I want the biaxial strain in the (001) plane that brings the in-plane stress of TiTaMo4 (P2/m) to -5.78 GPa, within 0.60 GPa, and I find it through EAM calculations in LAMMPS. Calculations can be run at -1.5, -0.75, +0.75 and +1.5 %, but not at values in between or beyond these.

The run at -0.75 % comes first and gives -2.87 GPa.

So far the result has been too high. More stretching needs more tensile stress, which is why I chose -1.5 % for the next run. The result was -5.84 GPa. That is within the tolerance, so the search stops here.